Finding the share of In replaced by Ga that sets the volume per atom of In2O3 (R-3c)

Goal: the share of In replaced by Ga where In2O3 (R-3c)'s volume per atom comes to 12.30 Å³, within 0.20 Å³. Calculations are done with PBEsol in ABINIT 10.8.3. We can run the calculation at 0, 25, 50, 75 and 100 % only.

At 50 %, the first run gives 11.04 Å³. Too low. One point cannot show the direction. We try 100 % and get 9.70 Å³. The last two runs give a straight line. It reaches the target at about 3 %. We run at 0 %, the nearest setting, and get 12.78 Å³. A straight line through the last two runs reaches the target at about 16 %. The nearest available setting is 25 %. It gives 11.93 Å³. No available setting hits 12.30 Å³. It lies between the results for 0 % and 25 %, and both are outside the tolerance. The best is 25 %, with 11.93 Å³. A straight line between the two results gives about 14 %.

All runs described above are listed here in order.

| share replaced (%) | volume per atom (Å³) |
|---|---|
| 50 | 11.04 |
| 100 | 9.70 |
| 0 | 12.78 |
| 25 | 11.93 |